**Finding the biaxial strain in the (001) plane that gives Al3GaO6 (Pm) a chosen minimum direct gap**

We want the minimum direct gap of Al3GaO6 (Pm) to come to 3.149 eV, give or take 0.020 eV, by changing the biaxial strain in the (001) plane. Each run is a calculation with LDA in CP2K. These calculations start from structures that had already been relaxed with PBEsol. Only the following settings are available for runs: 0, +0.8, +1.6 and +2.4 %.

The run at 0 % comes first and gives 3.255 eV. The result at the extreme setting exceeds the target, which leaves settings on a single side. Of these, +1.6 % is the next to run, and it returns 3.032 eV. A straight line through the last two runs reaches the target at about +0.76 %. The nearest available setting is +0.8 %, which gives 3.142 eV. We have reached the target of 3.149 eV within the tolerance, which ends the search.